The aim is to find the pressure at which the mean nearest-neighbour distance of Ge (diamond) reaches 2.407 Å, within 0.003 Å. This is determined by calculations with Tersoff in LAMMPS. Calculations are available only at the following settings: 0, 1.5, 3, 4.5 and 6 GPa.

The first run, at 3 GPa, gives 2.420 Å.

With the value too high, the relation that pressure usually brings the atoms closer together determines the side on which to continue. The run at 4.5 GPa returns 2.407 Å. This value agrees with the target of 2.407 Å within the tolerance, so no further run is required.